Using PBEsol in GPAW 26.7.0, I searched for the biaxial strain in the (001) plane at which Ge (P4_32_12) has a density of 5.884 g/cm³, with a tolerance of 0.008 g/cm³. Only a fixed set of settings was available for the calculations, namely -0.5, 0, +0.5 and +1 %, so the answer has to be one of these.

Starting at +0.5 % gives a value of 5.863 g/cm³. It is known that stretching a crystal usually lowers its density. As the result up to this point was too low, this pointed towards -0.5 %, which gave 5.939 g/cm³. A linear estimate from the last two runs puts the target at roughly +0.22 %, so the next run was at 0 %, the closest setting available. It gives 5.901 g/cm³. The search found no setting within the tolerance. The results for 0 % and +0.5 %, which are neighbours, lie on either side of the target of 5.884 g/cm³. Of these, 0 % is closer, with 5.901 g/cm³. By linear interpolation, the target would be reached at about +0.22 %.